At which biaxial strain in the (0001) plane does the mean nearest-neighbour distance of In4SbAsP2 (R3m) reach 2.6524 Å, within 0.0009 Å? I answer this with LAK calculations in VASP 6.6.1. I could only run the calculations at -0.8, 0, +0.8 and +1.6 %.

The first run, at -0.8 %, gives 2.6448 Å. So far the result is too low, and stretching a crystal usually moves its atoms apart. I therefore tried +0.8 % next and got 2.6543 Å. The results at -0.8 % and +0.8 % bracket the target. At 0 %, between the two, I get 2.6497 Å. No setting meets the tolerance. The target of 2.6524 Å lies between the results for 0 % and +0.8 %, which are neighbours, but neither is close enough. The closest is +0.8 % with 2.6543 Å, and a straight line between the two results reaches the target at about +0.47 %.